Data on Al (fcc): density versus share of Al replaced by In

Calculations with PET-OMAD-S in UPET were used to determine at which share of Al replaced by In the density of Al (fcc) comes to 7.3 g/cm³, within 0.2 g/cm³. Runs are available at 0, 25, 50, 75 and 100 % and at no other settings, which means the setting in question can only be one of these.

Starting at 25 %, the calculation gives 4.4 g/cm³. This is too low, and since one run alone does not show which way to go, a second run is made at 0 %, giving 2.8 g/cm³. A linear estimate from the last two results places the target near 70 %. The closest setting available is 75 %, where the value is 6.6 g/cm³. A straight line through the last two runs reaches the target at about 89 %, so the nearest available setting, 100 %, is taken next and gives 7.4 g/cm³. The result is within the tolerance of the target, which concludes the search.